To find out which strain along [001] under uniaxial stress gives SrTe (rock salt) an isotopically pure lattice thermal conductivity at 300 K of 12.0 W/(m K), within 0.1 W/(m K), we carry out a series of PET-MAD-S 1.6+D3(BJ) calculations in UPET. Calculations are available only at the following settings: -3, -2, -1 and 0 %.

Starting at 0 %, the result is 11.2 W/(m K). The opening run was placed at the edge of the range of settings. Its result fell short of the target, which leaves only the settings on one side to explore. Moving to -1 % gives 11.5 W/(m K). From a linear estimate based on the last two runs, the target should be reached near -2.7 %. The closest setting we can use is -3 %, and it yields 12.4 W/(m K). Drawing a straight line through the two most recent results, the target lies at roughly -2.1 %. At the nearest setting, -2 %, the result is 12.0 W/(m K). That is close enough to the target of 12.0 W/(m K), and the search stops.